To find which of 11 crystals that contain indium comes within 0.07 eV of a band gap of 1.57 eV, I ran r2SCAN in VASP for one candidate at a time. The geometries come from a prior relaxation with PBEsol.

For every candidate, the mean atomic mass is known in advance:

| candidate | mean atomic mass (u) |
|---|---|
| In2O3 (Pbcn) | 56 |
| GaInAsP (R3m) | 73 |
| Sr2VInO6 (Fm-3m) | 44 |
| AlIn3S4 (Pm) | 62 |
| InAuSn2 (P4/mmm) | 137 |
| YIn3N4 (Pmmm) | 61 |
| InNi (R-3m) | 87 |
| Na3InCo2O6 (C2/m) | 33 |
| In2AsP (P-4m2) | 84 |
| In4Ag6AuPd (Cm) | 117 |
| Sc2InN3 (Immm) | 41 |

Earlier results for crystals that contain indium show that those with a higher mean atomic mass mostly have a smaller band gap. I used this to choose the candidates. I started with Na3InCo2O6. Its band gap comes out as 1.78 eV. The result is above the target, so I took Sc2InN3, with a higher mean atomic mass of 41 u. It gives 1.55 eV. This is the crystal I was looking for, so the search ends here.